### Screening crystals with the antifluorite structure by their Fermi velocity

We have 10 crystals with the antifluorite structure. We want one with a Fermi velocity of 2.285 ×10⁵ m/s, give or take 0.200 ×10⁵ m/s. Each candidate is calculated separately with PBE in CP2K.

The next table shows one known value per candidate. It is the mean nearest-neighbour distance, taken from earlier calculations.

```
candidate  mean nearest-neighbour distance (Å)
Ni2Si                                    2.305
Ir2N                                     2.323
Al2Sn                                    2.908
Al2Pb                                    3.004
Ag2Sn                                    2.857
Pt2Si                                    2.485
V2Ni                                     2.422
Pd2Si                                    2.488
Hg2Pt                                    2.829
Ga2Pt                                    2.607
```

For crystals with the antifluorite structure, a larger mean nearest-neighbour distance mostly goes with a higher Fermi velocity. Earlier results show this. It helps us pick the next candidate.

We start with Al2Sn. The calculation gives 8.045 ×10⁵ m/s.

This result is too high. So we pick a crystal with a smaller mean nearest-neighbour distance. We choose V2Ni, whose mean nearest-neighbour distance is 2.422 Å. It gives 2.313 ×10⁵ m/s.

Here we have found the crystal we were looking for. No more candidates need checking.